This search looks for the pressure that brings the maximum zone-centre phonon frequency without LO shift of GeSnF4 (P2_1) to 465.1 cm⁻¹ (tolerance 0.5 cm⁻¹). Calculations use rVV10 in the unnamed plane-wave code. The available settings are limited to 0, 1, 2 and 3 GPa, and the answer must be sought among these.

First run at 0 GPa: 474.6 cm⁻¹. Since the first run already used an extreme setting and its value was too high, the search can only move one way. 1 GPa is next and gives 470.3 cm⁻¹.

From a straight line through the two latest results, the target should be near 2.2 GPa. At 2 GPa, the closest option, the result is 467.4 cm⁻¹. The linear estimate says about 2.8 GPa. We ran the nearest available setting, 3 GPa, and got 465.3 cm⁻¹. Close enough to 465.1 cm⁻¹, so we're done.